# Which of the crystals of space group Cmc2_1 that contain oxygen has the effective electron mass we want

Out of 12 crystals of space group Cmc2_1 that contain oxygen, we want the one with an effective electron mass of 0.988 mₑ, give or take 0.090 mₑ. Each candidate gets its own r2SCAN run in VASP 6.6.1. First, the band gap of each candidate. These come from earlier calculations.

| candidate | band gap (eV) |
|---|---|
| Ge3N2O3 | 1.9 |
| Mg3Hf2O7 | 5.3 |
| MgZnCd2O4 | 1.0 |
| Al4CO4 | 4.4 |
| La2TiGeO7 | 2.9 |
| NbAlO4 | 3.5 |
| MgZnCdO3 | 1.4 |
| Ti2N2O | 2.4 |
| BaSrSnO4 | 3.5 |
| MgZn3O4 | 1.8 |
| LaTaO4 | 3.8 |
| BaCaSnO4 | 3.3 |

We look at earlier results for crystals of space group Cmc2_1 that contain oxygen. Those with a larger band gap mostly show a larger effective electron mass. So we choose with that in mind.

First candidate: MgZnCd2O4. Result: 0.195 mₑ. The value is too low, so we move to a larger band gap. We take MgZn3O4 (1.8 eV) and get 0.253 mₑ. That's below the target. We go for a larger band gap: La2TiGeO7, with 2.9 eV. Result: 2.955 mₑ. Draw a straight line through the last two results. Target at a band gap of about 2.1 eV. So we take Ge3N2O3, whose band gap is 1.9 eV. That gives 0.227 mₑ. The straight line through the last two results hits the target near 2.2 eV in band gap. Of the crystals left, Ti2N2O is nearest, with 2.4 eV. It comes out at 0.927 mₑ. Good. This is the crystal we wanted.